The goal is to find, among 11 crystals that contain gallium, one with a bulk modulus of 107.16 GPa to within 5.00 GPa. We compute the bulk modulus candidate by candidate, using SevenNet-0 in SevenNet.

Earlier calculations have the volume per atom for all the candidates, listed below.

| candidate | volume per atom (Å³) |
|---|---|
| Na2AlGaO4 (Pc) | 13.206 |
| YZnGaO4 (R3m) | 12.770 |
| MgGa2Se4 (I-4) | 26.206 |
| Ga3In3SbAs5 (Pm) | 27.690 |
| GaIn2Cu3Se6 (P-4m2) | 24.463 |
| AlGa3InAs5 (Imm2) | 24.835 |
| GaIn6Sb7 (R3m) | 35.604 |
| Al2Ga4AsN5 (P3m1) | 13.090 |
| GaFeCo2 (Cmmm) | 11.788 |
| MgZnGaCuS4 (I-4) | 20.348 |
| AlGa2N3 (P6_3mc) | 11.348 |

Going by earlier results for crystals that contain gallium, those whose volume per atom is larger mostly have a bulk modulus that is lower. That steers the next pick.

1. We start with GaFeCo2, whose bulk modulus comes out as 170.88 GPa.
2. The value is too high. A crystal with a larger volume per atom is taken next, MgZnGaCuS4 (20.348 Å³), and gives 65.56 GPa.
3. Below the target. Next is Na2AlGaO4, whose volume per atom is smaller at 13.206 Å³, giving 74.75 GPa.
4. The result lies below the target. The next candidate therefore has a smaller volume per atom, namely YZnGaO4 at 12.770 Å³, and gives 147.81 GPa.
5. The result exceeds the target, and the search turns to a larger volume per atom. The choice is Al2Ga4AsN5, at 13.090 Å³, which yields 110.00 GPa.

So the search is over, since this crystal is the one being looked for.